### Finding the biaxial strain in the (100) plane that gives GaInBiAs (Pmm2) a desired density

Here the question is at which biaxial strain in the (100) plane the density of GaInBiAs (Pmm2) comes to 6.10 g/cm³ (within 0.02 g/cm³). Calculations with PBE in VASP provide the answer. Runs are available at -2.4, -1.2, 0, +1.2 and +2.4 % and at no other settings.

Our first calculation was done at 0 %. It yields 6.18 g/cm³.

The value so far is too high. Since stretching a crystal usually lowers its density, the next run moved to +2.4 %, which gave 6.03 g/cm³.

Following a straight line through the two most recent runs, we expect the target around +1.3 %. At +1.2 %, the nearest available setting, we obtain 6.10 g/cm³.

This is close enough to 6.10 g/cm³ to satisfy the tolerance, and the search stops at this point.